We look for the pressure at which AlP (zinc blende) has a volume per atom of 20.141 Å³. A deviation of up to 0.060 Å³ is accepted. The calculations use r2SCAN+D3(BJ) in GPAW. Runs can be carried out at 0, 1.5, 3 and 6 GPa and at no other settings.

We begin with a run at 0 GPa. This gives 20.330 Å³.

The current value is too high. From physics, pressure lowers the volume per atom. The search therefore moves to 3 GPa. This run gives 19.723 Å³.

By a linear estimate, the target lies at about 0.9 GPa. We take the nearest available setting, 1.5 GPa. The result is 20.015 Å³.

No available setting meets the target. The results for 0 GPa and 1.5 GPa lie on either side of 20.141 Å³. Both miss the tolerance. The closest is 1.5 GPa, which gives 20.015 Å³. Straight-line interpolation puts the target at about 0.9 GPa.